Here we search for the pressure that brings the minimum direct gap of InAlN2 (P3m1) to 1.20 eV within 0.01 eV, using PBE in Elk. The structures used here had already been relaxed with another method, PBEsol. We can only run the calculation at the following settings: 0, 5, 10, 15 and 20 GPa.

The starting run at 0 GPa comes out at 1.00 eV.

The first run used a setting at one end of the range, and its value came out too low. That leaves only settings on one side, so the next run uses 5 GPa, which gives 1.08 eV.

Right direction, not yet far enough. Going on to 10 GPa gives 1.15 eV.

Drawing a straight line through the last two points, we expect the target at about 13.6 GPa. At 15 GPa, the nearest setting we can use, the result is 1.20 eV.

That is within the tolerance, and the search ends here.

Here are the runs from this section once more, in the order in which they were done.

<table>
<tr><th>pressure (GPa)</th><th>minimum direct gap (eV)</th></tr>
<tr><td>0</td><td>1.00</td></tr>
<tr><td>5</td><td>1.08</td></tr>
<tr><td>10</td><td>1.15</td></tr>
<tr><td>15</td><td>1.20</td></tr>
</table>